Here we search for the pressure at which the minimum direct gap of KCl (rock salt) equals 5.186 eV to within 0.050 eV, using optB88-vdW in SIESTA. Calculations are only available at the following settings: 0, 2, 4 and 8 GPa.

To begin with, we calculate at 2 GPa and get 5.513 eV.

The value is too high. With a single run we cannot yet tell the direction, so the next run is at 0 GPa, which gives 5.186 eV. With that, the result is within the tolerance and the search is done.